The runs below seek the thickness of a film with (110) faces at which TiN (rock salt) has a surface energy of 3.382 J/m², within 0.003 J/m². All of them were carried out with LDA in CP2K. Runs can be carried out at 4.5, 6, 7.5 and 9 Å and at no other settings.

The initial run is made at 7.5 Å and gives 3.373 J/m². This is too low, and a single run does not show which way to move, so a second run is made at 9 Å, which gives 3.265 J/m².

The last change went the wrong way. A run on the other side, at 4.5 Å, returns 3.467 J/m². The results at 4.5 Å and 7.5 Å bracket the target. The next calculation is therefore done at 6 Å, in between, and yields 3.380 J/m². With this the search was complete, since the result is within the tolerance.